Selecting a crystal by Fermi velocity from among crystals of the CdI2 type

Among 15 crystals of the CdI2 type, we look for one whose Fermi velocity lies within 0.40 ×10⁵ m/s of 12.00 ×10⁵ m/s. The calculations use Quantum ESPRESSO 7.5 at the PBEsol level, one candidate at a time. Earlier calculations give the following values of mean nearest-neighbour distance for the candidates.

| candidate | mean nearest-neighbour distance (Å) |
|---|---|
| Cu2Ir | 2.537 |
| Al2Ga | 2.848 |
| BaSi2 | 2.697 |
| Sc2C | 2.257 |
| Nb2N | 2.153 |
| Mo2N | 2.126 |
| FeCo2 | 2.443 |
| CoIr2 | 2.562 |
| TiNb2 | 2.775 |
| Al2Cd | 2.865 |
| Al2Tl | 2.927 |
| V2C | 2.004 |
| Al2In | 2.901 |
| Ga2Pb | 2.826 |
| Hg2F | 2.598 |

The choice of candidate is guided by earlier results for crystals of the CdI2 type: in these, the mean nearest-neighbour distance and Fermi velocity mostly rise together, so a larger mean nearest-neighbour distance points to a higher Fermi velocity.

The calculation for BaSi2, the first candidate, yields a Fermi velocity of 5.94 ×10⁵ m/s. As the value falls short of the target, a crystal with a larger mean nearest-neighbour distance is chosen next. This is Al2Tl, at 2.927 Å, and the result is 12.09 ×10⁵ m/s. This is the crystal the search was looking for, so it ends here.